## Search for a specific mean nearest-neighbour distance among crystals of space group R3m that contain oxygen

The question is which of 10 crystals of space group R3m that contain oxygen has a mean nearest-neighbour distance of 1.864 Å, within 0.010 Å. The mean nearest-neighbour distance was calculated for one candidate at a time, with LAK in VASP 6.6.1. The candidates and their known mean atomic masses are as follows.

```
candidate  mean atomic mass (u)
Al2O3                        20
HfPbO3                       87
NaGeNO                       31
KNbO3                        36
NaSiNO                       20
In2O3                        56
ScGaO3                       33
HfGeO3                       60
RbBrO3                       43
Ga2O3                        37
```

Among crystals of space group R3m that contain oxygen, a higher mean atomic mass has generally gone together with a larger mean nearest-neighbour distance in earlier results. The selection here is guided accordingly.

Starting with In2O3, the result is 2.147 Å.

The value is too high. Moving to a lower mean atomic mass, the next candidate was Al2O3, with 20 u, and it gave 1.871 Å.

The result agrees with 1.864 Å, which identifies this crystal as the one sought.